Which of 8 crystals that contain oxygen has a band gap of 0.979 eV, within 0.090 eV? We calculate the band gap one candidate at a time with PBE+D4+U in VASP.

For every candidate, the mean atomic mass is known in advance. The table lists it.

```
candidate    structure  mean atomic mass (u)
AuBiO2            P4mm                 109.5
InBiO2            P4mm                  88.9
AlInCdO4           R3m                  45.5
ZnO        zinc blende                  40.7
MgAlInO4           R3m                  32.9
CuBiO2            P4mm                  76.1
HgBiO2            P4mm                 110.4
ZnAlInO4           R3m                  38.7
```

Among crystals that contain oxygen, a higher mean atomic mass mostly goes with a smaller band gap, according to earlier results. The search uses this to pick candidates. First we calculate AuBiO2 and obtain 0.000 eV. The result is too low, so we move to a crystal with a lower mean atomic mass: CuBiO2, with 76.1 u. It gives 0.000 eV. To bring the value up, we take AlInCdO4, a crystal with a lower mean atomic mass of 45.5 u. The result is 1.004 eV. This crystal meets the criterion, and the search closes.